A screen of crystals of space group P3m1 by volume per atom

The aim is to find, among 10 crystals of space group P3m1, a crystal whose volume per atom is 20.43 Å³ to within 0.50 Å³. Candidates were calculated one after another using WC in GPAW. The known mean atomic masses of the candidates are as follows.

| candidate | mean atomic mass (u) |
|---|---|
| Al2GaAs3 | 58.1 |
| MgSnN2 | 42.8 |
| LuScO3 | 53.6 |
| Hg2TeS | 140.2 |
| HfWB | 124.4 |
| MgCd2S3 | 57.6 |
| AlGaSbAs | 73.3 |
| IrPbAsP | 126.3 |
| Ga3As2P | 65.0 |
| Al2InAs3 | 65.6 |

Within crystals of space group P3m1, the mean atomic mass and the volume per atom have mostly risen together in earlier results, those with a higher mean atomic mass having a larger volume per atom. The next candidate is chosen accordingly.

A first calculation on LuScO3 yields 11.72 Å³. As the result falls short of the target, the search moves to a higher mean atomic mass. The next candidate, HfWB (124.4 u), yields 14.52 Å³. To raise the result, a candidate with a higher mean atomic mass is needed. Hg2TeS, at 140.2 u, gives 30.01 Å³. Linear estimate from the last two results: a mean atomic mass of about 130.4 u. The closest remaining candidate is IrPbAsP, at 126.3 u. It gives 23.74 Å³. No untried candidate has a mean atomic mass in the range from 124.4 u to 126.3 u, which is where the results so far and the guiding rule place the wanted crystal. The search therefore stops here. The nearest value obtained was 23.74 Å³, for IrPbAsP.